Finding a crystal with a chosen maximum zone-centre phonon frequency without LO shift among crystals of three elements

This search looks among 8 crystals of three elements for one whose maximum zone-centre phonon frequency without LO shift is 469 cm⁻¹ within 20 cm⁻¹, calculating candidates one by one with MACE-MPA-0 in MACE.

The table below gives the mean nearest-neighbour distance of each candidate, taken from earlier calculations.

| candidate | structure | mean nearest-neighbour distance (Å) |
|---|---|---|
| MnZnO2 | P3m1 | 2.03 |
| Cr2AsP | Pmn2_1 | 2.37 |
| FePdSi2 | P2_1 | 2.35 |
| MgBe3O4 | I-42m | 1.71 |
| Fe5CuSe6 | R-3 | 2.50 |
| VZnO3 | Cmcm | 1.85 |
| TaAlRu2 | P4/mmm | 2.67 |
| ScSiO | R-3m | 2.20 |

Since earlier results for crystals of three elements show a larger mean nearest-neighbour distance mostly accompanying a lower maximum zone-centre phonon frequency without LO shift, the search among them relied on this tendency. The search starts with MgBe3O4, for which the maximum zone-centre phonon frequency without LO shift is 762 cm⁻¹. This is too high, so a crystal with a larger mean nearest-neighbour distance comes next: ScSiO, whose mean nearest-neighbour distance is 2.20 Å. It gives 358 cm⁻¹. From the last two results, a linear estimate suggests a mean nearest-neighbour distance of about 2.07 Å. Among the remaining crystals, MnZnO2 (2.03 Å) lies nearest and gives 465 cm⁻¹. This crystal therefore meets the target of 469 cm⁻¹, which completes the search after three runs.